**Finding the biaxial strain in the (010) plane that gives Si3GeO8 (C2/m) a chosen band gap**

I tried to determine the biaxial strain in the (010) plane at which Si3GeO8 (C2/m) reaches a band gap of 4.813 eV, allowing a deviation of 0.020 eV. All runs were done with r2SCAN in VASP. My calculations are limited to the settings -1, 0, +1 and +2 %.

I started at +2 % and got 4.596 eV. The starting setting was already at the limit of the range, and the value was too low, so only one direction was left to search. The run with 0 % gave 4.823 eV. Because this result is within the tolerance of the target, I did not need any further runs.